# Search for the share of S replaced by Br that gives HfTeS (sheet) a target density of states near the Fermi level

The search concerns HfTeS (sheet): which share of S replaced by Br gives a density of states near the Fermi level of 0.255 states/eV per atom, within 0.004 states/eV per atom? It is carried out with PBEsol in VASP 6.6.1. Only the settings 0, 8.33, 12.5 and 25 % can be used for runs.

The first run is made at 8.33 %. Result: 0.245 states/eV per atom. Too low. Since one run does not show which way to go, 25 % is tried next and gives 0.333 states/eV per atom.

The results at 8.33 % and 25 % bracket the target. At 12.5 %, in between, 0.255 states/eV per atom is obtained. The target is reached within the tolerance, and the search is stopped.